The search asks which of 9 crystals that contain silicon has a Fermi velocity of 2.4 ×10⁵ m/s, within 0.3 ×10⁵ m/s. The Fermi velocity is calculated with PBE in CP2K 2026.2, one candidate at a time. The calculations start from crystal structures that had previously been relaxed with rev-vdW-DF2. Each candidate's mean atomic mass was already known, and these values are collected below.

| candidate | structure | mean atomic mass (u) |
|---|---|---|
| TiSiSnC | R3m | 51.7 |
| NbSiSnC | R3m | 62.9 |
| InAuSi | I4mm | 113.3 |
| InNiSi | I4mm | 67.2 |
| ZnSiN2 | P-6m2 | 30.4 |
| TaSiC2 | Pmm2 | 58.3 |
| InCuSi | I4mm | 68.8 |
| InAgSi | I4mm | 83.6 |
| SiSnPbC | R3m | 91.5 |

For crystals that contain silicon, earlier results show that the mean atomic mass and the Fermi velocity mostly rise together, with a higher mean atomic mass usually meaning a higher Fermi velocity. This pattern guided which candidates were tried. The search begins with InAuSi, and the calculation gives 9.6 ×10⁵ m/s. Since the value lies above the target, the search moves to a lower mean atomic mass and takes TaSiC2 (58.3 u), which yields 3.7 ×10⁵ m/s. Drawing a straight line through the two most recent results places the target near a mean atomic mass of 46.2 u. The nearest remaining candidate is TiSiSnC (51.7 u), which yields 2.5 ×10⁵ m/s. That result matches the target of 2.4 ×10⁵ m/s, so this crystal is the one that was sought.